The task is to find the number of layers that brings the electron affinity of CdH2O2 (P-3m1) to 2.058 eV, within 0.010 eV, with HSE06@PBE calculations in GPAW 26.7.0. Before these calculations, the structures were relaxed with r2SCAN+D3(BJ). Runs could be performed at 1, 2, 3 and 4 layers and at no other settings.

The first run, at 4 layers, gives 2.103 eV.

The value from the first run, made at an extreme setting, exceeds the target. With the search thus confined to one side, 3 layers follows and gives 2.061 eV.

The search thus ends after two runs, the target of 2.058 eV being met within the tolerance.